The question was at which biaxial strain in the (100) plane the volume per atom of PdPtSi2 (P2_1/m) would reach 14.536 Å³, within 0.020 Å³, and we answered it with MACE-MPA-0 calculations in MACE. Only the settings -3, -2, -1 and 0 % are admissible for the calculations.

Our first try was at 0 %, which came out at 14.977 Å³. Since stretching a crystal usually gives it more volume, and our value was too high, we went to -1 % next. It came out at 14.814 Å³.

A straight line through the last two runs reached the target at about -2.7 %. The nearest setting available was -3 %, and it gave 14.538 Å³. That was within the tolerance, so we stopped there.

Here are all the runs we just went through, in the order we did them.

```
strain (%),volume per atom (Å³)
0,14.977
-1,14.814
-3,14.538
```